I wanted to find which of 8 films that contain ruthenium has a maximum atomic spin moment of 2.3 μB, within 0.1 μB, calculating the maximum atomic spin moment for one candidate at a time with LDA in VASP 6.6.1. All structures used here had first been relaxed with PBEsol.

Earlier calculations provide the density of states near the Fermi level for all candidates. I list them here.

| candidate | crystal structure | film | DOS within 0.2 eV of the Fermi level (states/eV per atom) |
|---|---|---|---|
| CoRu(0001) | – | 9 Å, Co at the surface | 1.37 |
| AlCoNiRu(110) | F-43m | 8.1 Å | 1.42 |
| Ir3Ru3Se2O10(010) | – | 10 Å, Se at the surface | 0.70 |
| CoRuSiGe(100) | P2_1 | 9.2 Å | 0.54 |
| AlCoRu(001) | Cmcm | 10.6 Å | 1.27 |
| FeRu2Pb(110) | Heusler | 11.0 Å | 1.19 |
| FeCoRu(010) | – | 8 Å, Ru at the surface | 1.47 |
| Al2CoRu(110) | P4/mmm | 6.2 Å | 1.06 |

Earlier results for films that contain ruthenium show that those with a higher density of states near the Fermi level mostly have a larger maximum atomic spin moment. I use this to guide the choice.

My first calculation was for CoRu(0001). It gave 1.4 μB. Since the value falls short of the target, I took FeCoRu(010), whose density of states near the Fermi level is higher at 1.47 states/eV per atom. The result was 2.2 μB. With this result inside the tolerance, I have found the crystal, after two runs.